Worked exercise: finding the biaxial strain in the (10-10) plane that gives SiPbC2 (P3m1) a chosen mean nearest-neighbour distance

Exercise: find the biaxial strain in the (10-10) plane for which the mean nearest-neighbour distance of SiPbC2 (P3m1) equals 1.971 Å to within 0.001 Å. We use PET-OMat-S, as implemented in UPET. The calculations are limited to the settings -1.5, -1, -0.5 and 0 %.

Start with a run at 0 %. This gives 1.988 Å. The value so far is too high. We know that stretching a crystal usually moves its atoms apart. This tells us which side to search. The next setting is -1 %, and it gives 1.977 Å.

A straight line through the last two runs reaches the target at about -1.55 %. The nearest available setting is -1.5 %. It gives 1.971 Å. That is close enough to 1.971 Å. No further run is needed.